A screen of crystals that contain phosphorus by elastic constant C11

This page records a search among 13 crystals that contain phosphorus for an elastic constant C11 of 144 GPa (tolerance 3 GPa). Each candidate was calculated individually with MACE-MPA-0+D3(BJ) as implemented in MACE. The following table lists the volume per atom of each candidate, taken from earlier calculations.

| candidate | structure | volume per atom (Å³) |
|---|---|---|
| CuSbPCl | P3m1 | 19.634 |
| Ga2In3As3P2 | R3m | 25.298 |
| BaNaIn3P4 | P-43m | 28.905 |
| SrCaPCl | P4/mmm | 26.530 |
| Al4As2PN | I-4 | 18.188 |
| P2Te2Se | R-3m | 23.223 |
| In4As3P | P-43m | 27.957 |
| B6PN5 | P-6m2 | 9.761 |
| InP | wurtzite | 25.886 |
| AlP | zinc blende | 20.129 |
| Al4InSb4P | I-4 | 27.608 |
| In4PN3 | P-43m | 17.591 |
| In4As2PN | I-4 | 23.752 |

Within crystals that contain phosphorus, the volume per atom and the elastic constant C11 have mostly moved in opposite directions in earlier results, those with a larger volume per atom having a lower elastic constant C11. The next candidate is chosen accordingly. For SrCaPCl, the first candidate, the calculated elastic constant C11 is 77 GPa. The value lies below the target. In4As2PN, whose volume per atom is smaller at 23.752 Å³, is therefore calculated next and gives 95 GPa. Linear estimate from the last two results: a volume per atom of about 16.190 Å³. The closest remaining candidate is In4PN3, at 17.591 Å³. It gives 143 GPa. Since the value is within the tolerance, this crystal is identified as the one sought, and no further candidates need to be examined.